My aim is a crystal among 8 point defects in crystals that contain arsenic with a change in volume per atom of 1.59 %, give or take 0.09 %. I run r2SCAN calculations in VASP 6.6.1 for one candidate after another. The table below gives the distance to the site's neighbours of each candidate, as known from earlier calculations.

\begin{tabular}{lrrr}
\hline
candidate & crystal structure & defect & mean distance to neighbours (Å) \\
\hline
ScIrAs & P-62m & 16.7\% S & 2.63 \\
Al6AsP5 & Cm & Ge-doped, cell of 36 atoms & 2.44 \\
In4Sb3As & P-43m & 12.5\% Sn & 2.84 \\
GaMoAs & I4mm & 20\% Pb & 3.14 \\
AlAs & zinc blende & P-doped, cell of 32 atoms & 2.39 \\
Li4Zn4As3P & P-43m & Cu-doped, cell of 24 atoms & 2.50 \\
PtAs & NiAs type & 12.5\% Ge & 2.58 \\
SnAs & rock salt & 6.25\% Sb & 2.97 \\
\hline
\end{tabular}

For point defects in crystals that contain arsenic, the change in volume per atom is mostly larger where the distance to the site's neighbours is larger, according to earlier results. This guided my choice. I started with Ge-doped Al6AsP5. Its change in volume per atom comes out as 0.90 %. Since the result is too low, I moved to Cu-doped Li4Zn4As3P, whose distance to the site's neighbours is larger at 2.50 Å. The result is -1.35 %. Against the rule of thumb, Cu-doped Li4Zn4As3P took the result further from the target. The distance to the site's neighbours is clearly not the only factor, and the search goes on. Since the result is too low, I moved to PtAs with 12.5% Ge, whose distance to the site's neighbours is larger at 2.58 Å. The result is -0.42 %. Drawing a straight line through the two latest results suggests a distance to the site's neighbours of roughly 2.75 Å. The closest remaining crystal is In4Sb3As with 12.5% Sn, at 2.84 Å, which yields 1.65 %. This is the crystal I was looking for, so the search ends after four runs.